This section concerns the pressure needed for the minimum direct gap of KNO3 (R3m) to reach 2.94 eV, within a tolerance of 0.01 eV. I ran PBEsol+D3(BJ) calculations in GPAW at successive settings. The crystal structures were relaxed beforehand with PBEsol. Calculations can be carried out only at the following settings: 0, 4, 8 and 16 GPa.

I began at 0 GPa and obtained 3.02 eV.

Starting from an extreme setting gave a value that was too high. With every remaining setting on one side, 8 GPa was tried next, and the result was 2.94 eV. The result agrees with the target within the tolerance, and the search was complete after two runs.